**A search over crystals that contain calcium for a set band gap**

This example searches among 9 crystals that contain calcium. The goal is a band gap of 2.13 eV, within 0.20 eV. Each run calculates one candidate with LDA in GPAW. Before these calculations, the structures had been relaxed with r2SCAN.

The mean atomic mass of each candidate is already known. It is listed below.

```
candidate  structure  mean atomic mass (u)
Ca2ZrTiO6      Fm-3m                  31.5
CaPd2As2      P4/mmm                  80.6
SrCa2P2        P-3m1                  45.9
Ca3ZnS4        Pm-3m                  39.2
CaGaPt          Pnma                 101.6
Ca4Te3S        Pm-3m                  71.9
CaHfAl2O6        R32                  36.9
Ca2SeS          R-3m                  47.8
Ca3PbF8        Pm-3m                  40.0
```

To choose, we look at earlier results for crystals that contain calcium. There, a smaller band gap mostly goes with a higher mean atomic mass. The search begins with Ca2ZrTiO6, which gives 2.40 eV. Too high. We move to a higher mean atomic mass and choose CaHfAl2O6 (36.9 u). This gives 3.87 eV. The value for CaHfAl2O6 went away from the target. The mean atomic mass is clearly not the only factor. The search continues. We are too high. A crystal with a higher mean atomic mass should help. Ca4Te3S has 71.9 u and gives 1.59 eV. The value falls short of the target. Next is Ca2SeS, with a lower mean atomic mass, namely 47.8 u. The calculation gives 2.00 eV. The search ends here, since this crystal is the one we looked for.